**Finding a crystal with a given effective electron mass among crystals that contain sulfur**

The goal is an effective electron mass of 0.8 mₑ, within 0.1 mₑ. The candidates are 8 crystals that contain sulfur. We compute them one by one using PBE+D3 in CP2K. From earlier calculations, we already know the band gap of each candidate. Here they are.

\begin{tabular}{lrr}
\hline
candidate & structure & band gap (eV) \\
\hline
Zn3Bi2S2Cl8 & C2/m & 2.54 \\
Hg3Bi2S2Cl8 & C2/m & 2.77 \\
Bi4Sb4Te5SeS6 & Pm & 0.55 \\
SiS2 & C2 & 2.05 \\
Cd2SbPS6 & Cm & 1.13 \\
AlGa2InS6 & Cm & 1.00 \\
Cd3Bi2S2Cl8 & C2/m & 2.58 \\
ZnCd3SeS3 & Amm2 & 1.04 \\
\hline
\end{tabular}

Here is a rule of thumb for crystals that contain sulfur. When the band gap is larger, the effective electron mass is mostly larger, too. Earlier results support this, and we use it to choose.

We start with Hg3Bi2S2Cl8. The result is 1.4 mₑ. Above target. We go to Cd2SbPS6, with its smaller band gap of 1.13 eV, and get 0.2 mₑ. A linear estimate from the last two points says the band gap should be about 1.95 eV. The closest remaining candidate is SiS2, with 2.05 eV. Its result is 0.6 mₑ. Draw a straight line through the last two results. It puts the target at a band gap of about 2.51 eV. Of the crystals left, Zn3Bi2S2Cl8 comes nearest, at 2.54 eV. It gives 0.7 mₑ. That is close enough to the target. This crystal is the one, and it took four runs to find.